Target: a formation energy of −1.03 eV/atom, within 0.07 eV/atom, among 11 crystals that contain gallium. Candidates are calculated one at a time with PBE in SIESTA. Candidates, with mean atomic mass as already known:

```
candidate    structure  mean atomic mass (u)
YGaN2           Pmc2_1                    47
Ga4AsP3           Amm2                    56
GaAl3N4           R-3m                    26
YSc3GaN5           R3m                    36
GaSe         NiAs type                    74
GaInO3            R-3c                    47
Sc5GaN6           C2/m                    32
Ga2Fe9Ge        I4/mmm                    60
Mn3Ga2Fe3C2      P-4m2                    50
BaGa2As2        P2_1/c                    85
Zn2Al3GaO8        R-3m                    29
```

For crystals that contain gallium, earlier results indicate that mean atomic masses and formation energies mostly rise together. Candidates are chosen accordingly.

Candidate 1, YSc3GaN5: formation energy −1.65 eV/atom. That is too low. Next comes a crystal with a higher mean atomic mass: Mn3Ga2Fe3C2, at 50 u. It gives −0.10 eV/atom. Above target. YGaN2, whose mean atomic mass is lower at 47 u, gives −1.07 eV/atom. With a target of −1.03 eV/atom, this crystal meets the criterion, and no further crystals are needed.